Using PBE in the unnamed code, we calculate the elastic constant C13 of candidates from a set of 11 crystals of space group P-42_1m that contain oxygen, one at a time, until one lies within 4 GPa of 80 GPa. From earlier calculations we already know the volume per atom of every candidate. The values are collected here:

| candidate | volume per atom (Å³) |
|---|---|
| SiGeO4 | 8.9 |
| Y2Si3N4O3 | 12.0 |
| ZrSiO4 | 10.4 |
| SnSiO4 | 10.2 |
| La2Si3N4O3 | 13.2 |
| TiRuO4 | 10.7 |
| AlGaSeO6 | 9.6 |
| AlGaWO6 | 10.3 |
| Lu2Si3N4O3 | 11.7 |
| AlGaTeO6 | 10.4 |
| TiNbO4 | 11.4 |

The choice is guided by what earlier results show for crystals of space group P-42_1m that contain oxygen: where the volume per atom is larger, the elastic constant C13 is mostly lower. First we calculate AlGaWO6 and get 131 GPa. To bring the result down, we choose Y2Si3N4O3, whose volume per atom of 12.0 Å³ is larger. Its result is 78 GPa. With this result, the crystal we were after has been found.